**A chosen electron affinity sought among single layers**

Which of 11 single layers has an electron affinity of 3.688 eV within 0.070 eV? Electron affinity is calculated one candidate at a time with PBEsol in GPAW. The band gap of the candidates, from earlier calculations:

| candidate | band gap (eV) |
|---|---|
| GaBi3Te6 | 0.34 |
| Zr3TeS5 | 0.64 |
| Sn4TeSe4S3 | 0.65 |
| W3MoSe8 | 1.58 |
| BAs | 0.75 |
| MgCdBr4 | 3.43 |
| Pb4SeS3 | 1.40 |
| ZrSn2S6 | 0.90 |
| PtO2 | 1.71 |
| Li3Ga2InS6 | 2.40 |
| ZnBi2S4 | 1.12 |

Previous results for single layers mostly pair a larger band gap with a smaller electron affinity, and candidates are chosen accordingly.

The first candidate, Li3Ga2InS6, gives 4.532 eV.

Above the target, so a larger band gap is tried next. MgCdBr4, at 3.43 eV, gives 3.709 eV.

This crystal is the one looked for, and the search ends here.